Films that contain gallium screened for work function

Which of 9 films that contain gallium has a work function of 4.475 eV, within 0.020 eV? The work function is calculated with PBE in VASP, one candidate at a time.

We start from earlier calculations of the mean nearest-neighbour distance. The table gives it for every candidate.

```
candidate,crystal structure,film,mean nearest-neighbour distance (Å)
Sc4GaIn(11-20),P-6m2,5.0 Å,2.923
Zn2GaNi3(110),P4/mmm,3.9 Å,2.444
GaNi2As(010),Pmc2_1,5.8 Å,2.311
GaCu6Sn(0001),–,"9 Å, Ga at the surface",2.623
HfGa2Co3(110),–,"12 Å, Hf at the surface",2.475
GaRu2P(100),P2_1,9.5 Å,2.341
GaAlN2(11-20),R-3m,4.4 Å,2.028
GaCo2As(001),P2_1,14.2 Å,2.347
GaInN2(11-20),R-3m,7.9 Å,2.111
```

The choice is guided by earlier results. For films that contain gallium, a larger mean nearest-neighbour distance mostly means a smaller work function.

The search begins with HfGa2Co3(110). The result is 4.140 eV. The result is below the target, so we pick a crystal with a smaller mean nearest-neighbour distance. This is GaNi2As(010), with 2.311 Å. It yields 4.654 eV. Drawing a straight line through the last two points gives a mean nearest-neighbour distance near 2.368 Å. GaCo2As(001), at 2.347 Å, is the nearest remaining choice. It yields 4.487 eV. This crystal is the one we were looking for. The search ends after three runs.